We search 14 crystals that contain lead for a band gap of 0.44 eV, within 0.10 eV, calculating one candidate at a time with HSE06 in the unnamed code. Earlier calculations give the formation energy of each candidate:

| candidate | structure | formation energy (eV/atom) |
|---|---|---|
| SnPb3Te4 | Pm-3m | -0.41 |
| Pb2SeS | P4/mmm | -0.58 |
| Sn3PbTe4 | Pm-3m | -0.31 |
| Ba2CaTi4PbO12 | Fmm2 | -3.01 |
| BaPb5 | P6/mmm | -0.28 |
| Pb6Te3SeS2 | Pmmm | -0.45 |
| ZrSnPb2O6 | Pmm2 | -1.96 |
| ZrAl2PbO6 | R32 | -2.60 |
| SnPb4TeSe4 | R3m | -0.53 |
| SiPbO4 | F-43m | -1.55 |
| SiPbO3 | cubic perovskite | -1.79 |
| Pb2TeSe | C2/m | -0.52 |
| SnPb3 | I-42d | 0.13 |
| Sn3Pb | I-42d | 0.12 |

For crystals that contain lead, previous calculations show a trend: as the formation energy rises, the band gap mostly falls. A higher formation energy therefore suggests a smaller band gap. We begin with ZrAl2PbO6. Its band gap comes out as 3.31 eV. The result is above the target. We turn to Pb2SeS, whose formation energy is higher at -0.58 eV/atom, and obtain 0.69 eV. The last two results, joined by a straight line, reach the target at a formation energy of about -0.39 eV/atom. Next comes SnPb3Te4, the closest left at -0.41 eV/atom, which gives 0.41 eV. Its value matches the target of 0.44 eV within the tolerance, so this is the crystal the search looked for.